We seek the biaxial strain in the (010) plane at which Mg2Zn2CdTe5 (Imm2) has a density of 4.99 g/cm³, to within 0.01 g/cm³, and we use PBEsol in the unnamed plane-wave code to find it. The setting must come from the list -1.5, -0.75, 0, +0.75 and +1.5 %, as these are the only values at which a run is possible.

A first calculation at 0 % returns 4.94 g/cm³.

The value so far is too low. Since stretching a crystal usually lowers its density, the next run moves to -0.75 %, which gives 4.99 g/cm³.

Here the result reaches the target of 4.99 g/cm³ within the tolerance, and the search ends.